# Matching a required minimum direct gap within crystals that contain gallium

There are 12 crystals that contain gallium to choose from, and the goal is a minimum direct gap of 0.622 eV within 0.080 eV. Candidates are calculated in turn with r2SCAN in the unnamed plane-wave code. These runs start from structures that had already been relaxed with PBE. Every candidate has a known mean atomic mass, shown in the following table.

<table>
<tr><th>candidate</th><th>mean atomic mass (u)</th></tr>
<tr><td>Zn2Ga2CdO6 (R3m)</td><td>43.51</td></tr>
<tr><td>Al3Ga2CuO8 (P1)</td><td>29.42</td></tr>
<tr><td>YGaIn2N4 (I4/mmm)</td><td>55.54</td></tr>
<tr><td>AlGa2In3N6 (Cm)</td><td>49.58</td></tr>
<tr><td>GaAlN2 (P3m1)</td><td>31.18</td></tr>
<tr><td>Ga5AsP4 (R3m)</td><td>54.74</td></tr>
<tr><td>AlGaInN3 (Cm)</td><td>42.26</td></tr>
<tr><td>Ga2In3As2P3 (Cm)</td><td>72.67</td></tr>
<tr><td>Ga3InO6 (R3)</td><td>42.00</td></tr>
<tr><td>Al2Ga3SbAs4 (Imm2)</td><td>68.46</td></tr>
<tr><td>Ga5InAs3P3 (P31m)</td><td>65.09</td></tr>
<tr><td>Zn6Al3GaO12 (Cm)</td><td>33.41</td></tr>
</table>

The choice follows a trend seen in earlier results for crystals that contain gallium: those with a higher mean atomic mass mostly have a smaller minimum direct gap.

1. For AlGaInN3, the first candidate, the result is 1.327 eV.
2. The last result lies above the target. Going to a higher mean atomic mass, the choice is YGaIn2N4 with 55.54 u, giving 0.671 eV.

That matches the target within the tolerance, so the search stops with this crystal.